Which of the crystals with the rock-salt structure has the wanted bulk modulus

The candidates are 10 crystals with the rock-salt structure. The goal is a bulk modulus of 287.5 GPa, within 8.0 GPa. We calculate the bulk modulus of one candidate after another, with HSE06 in the unnamed code. Earlier calculations give the mean nearest-neighbour distance of each candidate. The table lists them.

| candidate | mean nearest-neighbour distance (Å) |
|---|---|
| ZnS | 2.5389 |
| HgS | 2.7541 |
| YS | 2.7515 |
| TaP | 2.5130 |
| BaS | 3.2041 |
| TaN | 2.1902 |
| HfN | 2.2606 |
| CeS | 2.7940 |
| LaS | 2.9284 |
| TaAs | 2.6080 |

The rule for crystals with the rock-salt structure is simple. A larger mean nearest-neighbour distance mostly comes with a lower bulk modulus. So mean nearest-neighbour distance guides the search.

We begin with BaS and get 44.1 GPa.

The value is too low. A smaller mean nearest-neighbour distance should help, so we try ZnS (2.5389 Å). It gives 95.5 GPa.

Too low. Next is TaN, whose mean nearest-neighbour distance is smaller (2.1902 Å). The result is 367.5 GPa.

The last two results give a straight line. The target lies at a mean nearest-neighbour distance of about 2.2928 Å. Of the candidates left, HfN is closest (2.2606 Å). It gives 287.0 GPa.

This is the crystal we were looking for.